## Target Fermi velocity in crystals that contain platinum

Among 14 crystals that contain platinum, the target is a Fermi velocity of 6.9 ×10⁵ m/s to within 0.2 ×10⁵ m/s. Calculations use PBEsol in VASP and treat one candidate at a time.

Values of volume per atom from earlier calculations are available for all candidates and are shown in the following table.

```
candidate          volume per atom (Å³)
FeNiPt2 (P3m1)                     13.3
CdPt (R-3m)                        16.8
CuAgPt (P3m1)                      14.4
CdAuPdPt (P2/m)                    16.2
ZnPtAs2 (R3m)                      21.6
PdPtSnSb (P3m1)                    20.1
BaCdPt (P-6m2)                     27.8
MnNiPdPt (Pmmm)                    13.2
Ti2AlPt (I4/mmm)                   15.2
PtPbTeS (R3m)                      23.6
NbPt (CsCl type)                   16.5
CdPd2Pt (C2/m)                     15.6
FeCo2Pt (P-6m2)                    12.1
ScPt2Sn (Heusler)                  17.4
```

Within crystals that contain platinum, earlier results link a larger volume per atom to a higher Fermi velocity in most cases. Candidates are chosen with this in mind.

The first candidate is FeCo2Pt, with a Fermi velocity of 2.6 ×10⁵ m/s. Below target, so the search moves to ZnPtAs2, with a larger volume per atom (21.6 Å³), and obtains 6.1 ×10⁵ m/s. From a straight line through the last two points, the target lies at a volume per atom of about 23.8 Å³, so PtPbTeS, the nearest remaining candidate at 23.6 Å³, is next and gives 7.0 ×10⁵ m/s. This is the crystal the search was looking for.